The aim was to find the number of layers for which the minimum direct gap of ZrSeS (P-3m1) equals 0.71 eV within 0.03 eV. All runs used PBE+D3(BJ) in GPAW 26.7.0. Calculations are available only at the following settings: 1, 2, 3 and 4 layers.

An initial calculation at 2 layers yields 0.97 eV.

As the result lies above the target and a single run does not indicate which way to proceed, we tried 1 layer, which gives 1.16 eV.

The last step went in the wrong direction, so the next run was made on the other side, at 3 layers. It gives 0.72 eV.

With the target of 0.71 eV reproduced within the tolerance, the search is complete.